Screening crystals of the NiAs type for a set Fermi velocity

Which of 13 crystals of the NiAs type has a Fermi velocity of 2.265 ×10⁵ m/s, within 0.300 ×10⁵ m/s? We calculate the Fermi velocity of one candidate at a time with WC in FLEUR MaX-R8.1. Before these calculations, PBE relaxes the crystal structures.

The mean atomic mass of every candidate is already known, as the table below lists.

```
candidate  mean atomic mass (u)
CrPb                        130
GaBi                        139
VS                           42
MnS                          43
CrP                          41
NbN                          53
PdBi                        158
CrSb                         87
WC                           98
VP                           41
PtBi                        202
SiGe                         50
FeS                          44
```

The search draws on a trend in earlier results for crystals of the NiAs type. Those with a higher mean atomic mass mostly show a higher Fermi velocity.

The search starts with MnS. Its Fermi velocity is 3.378 ×10⁵ m/s.

Since the value lies above the target, we choose VP for its lower mean atomic mass, 41 u. Its result is 2.347 ×10⁵ m/s.

With that, the search finds its crystal and ends.